Out of 12 crystals of two elements, we look for a crystal whose minimum direct gap comes to 3.8 eV, allowing 0.3 eV. Its minimum direct gap is computed candidate by candidate with HSE06@PBE in GPAW 26.7.0. Before these calculations, the crystal structures had been relaxed with a different method, namely LDA. The mean atomic mass is already known for every candidate, and the table below lists it.

<table>
<tr><th>candidate</th><th>structure</th><th>mean atomic mass (u)</th></tr>
<tr><td>Zr3N4</td><td>Fd-3m</td><td>47.1</td></tr>
<tr><td>In2Te3</td><td>Cc</td><td>122.5</td></tr>
<tr><td>ZrO2</td><td>P4_2/nmc</td><td>41.1</td></tr>
<tr><td>SrSe</td><td>rock salt</td><td>83.3</td></tr>
<tr><td>SiO2</td><td>fluorite</td><td>20.0</td></tr>
<tr><td>BN</td><td>wurtzite</td><td>12.4</td></tr>
<tr><td>Si3N4</td><td>Fd-3m</td><td>20.0</td></tr>
<tr><td>ZrO2</td><td>I4_1/amd</td><td>41.1</td></tr>
<tr><td>ZnO</td><td>P4_2/mnm</td><td>40.7</td></tr>
<tr><td>ZnSe</td><td>zinc blende</td><td>72.2</td></tr>
<tr><td>HfO2</td><td>P2_1/c</td><td>70.2</td></tr>
<tr><td>SrF2</td><td>fluorite</td><td>41.9</td></tr>
</table>

Since earlier results for crystals of two elements show that a higher mean atomic mass mostly goes with a smaller minimum direct gap, the mean atomic mass of each candidate serves as a guide in choosing which one to try.

Our first calculation is for ZrO2 (P4_2/nmc), and it returns a minimum direct gap of 6.2 eV.

That result is too high, so a crystal with a higher mean atomic mass comes next: HfO2, whose mean atomic mass is 70.2 u. It gives 6.0 eV.

Being above the target, the result points toward a higher mean atomic mass, so we calculate SrSe (83.3 u) and find 3.7 eV.

Because this result meets the target of 3.8 eV within the tolerance, this crystal is the one the search was after.